Determination of the share of Sr replaced by La that gives Sr3In (Fm-3m) the required lattice parameter a

The question addressed here is which share of Sr replaced by La gives Sr3In (Fm-3m) a lattice parameter a of 7.967 Å, with a tolerance of 0.030 Å. The answer is obtained from PET-MAD-S 1.6 calculations in UPET 0.3.1. Calculations are available only at the following settings: 0, 33.3, 66.7 and 100 %.

Starting at 0 %, the value obtained is 8.573 Å. At the extreme setting used first, the computed value is too high. The remaining settings lie on a single side, and 33.3 % is taken next. It gives 8.336 Å. From the last two points, a linear estimate puts the target at roughly 85 %. Using 100 %, the nearest available setting, the calculation gives 7.987 Å. The result matches the target within the tolerance, and the workflow stops after three runs.